**Candidates from elemental crystals with a required c-axis Drude plasma energy**

We look for a crystal among 12 elemental crystals whose c-axis Drude plasma energy is 6.479 eV, to within 0.200 eV. Each candidate is calculated in turn with r2SCAN, using the unnamed plane-wave code. The table below gives the Fermi velocity of the candidates, as obtained in earlier calculations.

```
candidate  structure  mean Fermi velocity (×10⁵ m/s)
La               hcp                           3.569
Sn               hcp                          13.529
Rh          P6_3/mmc                           4.295
Au          P6_3/mmc                          13.969
Pt              R-3m                           3.749
Al          I4_1/amd                          14.614
Ir               hcp                           5.482
Ru              R-3m                           5.609
Ag          P6_3/mmc                          14.403
Cu              R-3m                          10.558
Na               hcp                          10.868
W             P6/mmm                           3.690
```

For elemental crystals, previous results indicate that the c-axis Drude plasma energy is mostly higher where the Fermi velocity is higher. This trend is used to choose candidates.

For Rh, the first crystal calculated, the result is 8.415 eV. To bring the value down, we go to a lower Fermi velocity. The candidate La, at 3.569 ×10⁵ m/s, gives 5.515 eV. Following a straight line through the last two results, the target should lie near a Fermi velocity of 3.810 ×10⁵ m/s. The closest remaining candidate, Pt at 3.749 ×10⁵ m/s, gives 6.431 eV. This crystal is the one sought, and the search ends with three runs in total.